Calculations with PBEsol in VASP 6.6.1 were performed for one candidate at a time, in order to identify among 17 crystals that contain aluminium one whose shear modulus is 48.51 GPa, within 3.00 GPa.

Values of the formation energy, obtained in earlier calculations, are available for all candidates and are listed below.

| candidate | structure | formation energy (eV/atom) |
|---|---|---|
| TiNbAl2Ru4 | P4/mmm | −0.699 |
| Al3In2As5 | Imm2 | −0.328 |
| Al3Sb2As | P3m1 | −0.186 |
| Al5Ni4Pt | P4/mmm | −0.731 |
| HfAl3 | I4/mmm | −0.412 |
| TiAl2B6 | R-3m | −0.357 |
| Al2SbP | R-3m | −0.166 |
| Al4GaAsP4 | Cm | −0.510 |
| Al2CdTe4 | P-42m | −0.388 |
| LiAlO2 | P4_12_12 | −2.794 |
| Al2RhMo | P4/mmm | −0.498 |
| Al3GaBiAs3 | R3m | −0.218 |
| BaSrAl8 | Cmmm | −0.233 |
| Al2GaInSbAsP2 | Cm | −0.248 |
| Al2GaAsP2 | P3m1 | −0.464 |
| Al3GaInP5 | R3m | −0.446 |
| BaAl4 | I4/mmm | −0.237 |

The selection was guided by earlier results for crystals that contain aluminium, in which a higher formation energy is mostly accompanied by a lower shear modulus.

For BaAl4, the first candidate, the calculation gave 34.38 GPa.

As the value fell short of the target, Al2GaAsP2, whose formation energy is lower at −0.464 eV/atom, was calculated next and gave 45.39 GPa.

The two most recent results, joined by a straight line, point to a formation energy of roughly −0.528 eV/atom. Al4GaAsP4, with −0.510 eV/atom, is the nearest remaining candidate, and its calculation gave 45.51 GPa.

With this, the sought crystal was found after three runs in total.